At which strain along [010] under uniaxial stress does the volume per atom of CaSi (Cmcm) come to 23.46 Å³, within 0.02 Å³? Calculations with PBE in Quantum ESPRESSO 7.5 answer this. Runs are available only at the following settings: -3, -2, -1 and 0 %.

A first run at 0 % yields 23.71 Å³.

So far the result is too high. It is known that stretching a crystal usually gives it more volume, which points the search toward -2 %. That run gives 23.45 Å³.

That is within the tolerance of the target, so the search ends after two runs in total.

To hit 23.46 Å³ exactly, interpolation between the runs gives a setting of about -1.92 %.